We next determine the strain along [001] under uniaxial stress that gives Fe3CoNi8 (P2/m) a mean nearest-neighbour distance of 2.497 Å, within 0.001 Å, through a series of EAM calculations in LAMMPS. Runs are available at 0, +0.75, +1.5 and +2.25 % and at no other settings.

The first run, at 0 %, gives 2.502 Å.

Because the first run was already at a limit of the range and came out too high, the remaining choices all fall on one side. +1.5 % was next in line and produced 2.491 Å.

A straight line through the last two runs reaches the target at about +0.68 %. The nearest available setting is +0.75 %, which gives 2.498 Å.

This is close enough to 2.497 Å to satisfy the tolerance, and the search stops at this point.